The share of Zr replaced by Hf at which ZrPI (P3m1) reaches a desired lattice parameter c

This search asks which share of Zr replaced by Hf gives ZrPI (P3m1) a lattice parameter c of 6.240 Å, to within 0.001 Å. Each step is a PBE+D3(BJ) calculation in the unnamed plane-wave code. Only the settings 0, 25, 50, 75 and 100 % are available for calculation.

Starting at 50 %, we get 6.242 Å. Too high. To find the direction, we add a run at 100 % and obtain 6.253 Å. Wrong direction. We switch to the other side with 0 % and obtain 6.229 Å. With 0 % and 50 % on either side of the target, we choose 25 % between them and obtain 6.237 Å. No setting meets the target. The neighbours 25 % and 50 % bracket 6.240 Å, but both miss it by more than the tolerance allows. Of the two, 50 % comes closest with 6.242 Å, and a straight line between them crosses the target near 40 %.